This entry seeks the strain along a shortest lattice vector under uniaxial stress at which ZrPtSe2S2 (single layer) has a mean nearest-neighbour distance of 2.5060 Å. A deviation of 0.0009 Å is accepted. The runs use GFN1-xTB in tblite. Each run must use one of the settings 0, +1.5, +3 and +4.5 %.

The search starts at 0 %. The value there is 2.5038 Å. It is known that stretching a crystal usually moves its atoms apart. The value reached so far is too low. The next run therefore uses +1.5 %. Its result is 2.5083 Å. The settings 0 % and +1.5 % are neighbours among those available. The target of 2.5060 Å lies between their results. Neither result is within the tolerance. The closer of the two is 0 %, with 2.5038 Å. A straight line between the two results reaches the target at about +0.7 %.